**Determination of the biaxial strain in the (001) plane required for a target strain normal to the plane in LuYNi4Si4 (C2/m)**

The biaxial strain in the (001) plane at which the strain normal to the plane of LuYNi4Si4 (C2/m) reaches 0.629 %, within 0.100 %, was determined from PBEsol calculations performed with VASP 6.6.1. Runs can be performed only at the settings -1.5, -0.75, +0.75 and +1.5 %, and no intermediate values are accessible.

The first calculation, performed at +1.5 %, yielded −1.081 %. The value obtained so far was too low. Since a crystal that is stretched in a plane usually gets thinner across it, the search moved to −0.75 %, which gave 0.561 %. The target of 0.629 % is thus met within the tolerance, and the search was concluded after two runs.